We search for the strain along [100] under uniaxial stress at which the minimum direct gap of B3PN2 (Imm2) reaches 1.10 eV within 0.02 eV, computing each run with BLYP+D3(BJ) in SIESTA 5.4.2. A relaxation with r2SCAN precedes these calculations and fixes the structures. Runs are possible only at -1.6, -0.8, 0, +0.8 and +1.6 %, and the search therefore stays within this set.

The first run, at 0 %, gives 1.20 eV. The result exceeds the target. We test +1.6 % to learn which way the value moves and get 1.37 eV. A straight line through the two latest runs points to about −0.94 %. The closest available setting, −0.8 %, returns 1.09 eV. This is close enough to the target of 1.10 eV, and the protocol ends after three runs.

The table that follows gives the complete list of runs, ordered as we perform them.

| strain (%) | minimum direct gap (eV) |
|---|---|
| 0 | 1.20 |
| 1.6 | 1.37 |
| −0.8 | 1.09 |